The question was at which isotropic strain the band gap of PbTe (rock salt) reached 0.62 eV, within 0.02 eV. We answered it with PBE calculations in the unnamed code. The answer had to come from runs at -3, -2.5, -2, -1.5, -1, -0.5, 0, +0.5, +1, +1.5, +2, +2.5 and +3 %. Those were the only settings allowed.

We started at 0 %. The result was 0.83 eV. That was too high. One run did not show which way to go, so we tried −1 %. It gave 0.77 eV.

From the last two runs, a straight line gave about −3.50 %. We took −3 %, the closest available. It gave 0.63 eV. That fell within the tolerance. No further run was needed.